At which biaxial strain in the (100) plane does the band gap of YSc3B2N6 (Cm) come to 2.40 eV, within 0.01 eV? This is determined from r2SCAN+rVV10 calculations carried out in VASP. The crystal structures used here had previously been relaxed with PBEsol. Only the settings -3, -2, -1 and 0 % are accessible to the calculations.

The first run, at −2 %, gives 2.29 eV. This is too low, and a single run does not show in which direction to move. A second run is therefore made at −3 %, giving 2.23 eV. The straight line through the two most recent results meets the target at roughly −0.2 %. At 0 %, the nearest setting that can be used, the calculation gives 2.40 eV. The result is within the tolerance, so the search is complete after three runs.